Here the aim is to adjust the pressure until the volume per atom of Ga4As3N (Cmmm) comes within 0.1 Å³ of 15.0 Å³. Each run is a calculation with MACE-MPA-0 in MACE 0.3.16. Only the settings 0, 4, 8 and 12 GPa are available for the calculations.

A first calculation is made at 0 GPa. The result is 17.2 Å³. Our result is too high, and we use what is known to decide the next step. As pressure lowers the volume per atom, the appropriate setting is 8 GPa. With it we obtain 15.5 Å³. The last two runs define a straight line, which crosses the target at approximately 10.4 GPa. At the nearest available setting, 12 GPa, we obtain 15.1 Å³. Since this value is close enough to the target of 15.0 Å³, the search is complete. It took three runs.

Each run mentioned in this section appears in the table below, in chronological order.

```
pressure (GPa)  volume per atom (Å³)
0                               17.2
8                               15.5
12                              15.1
```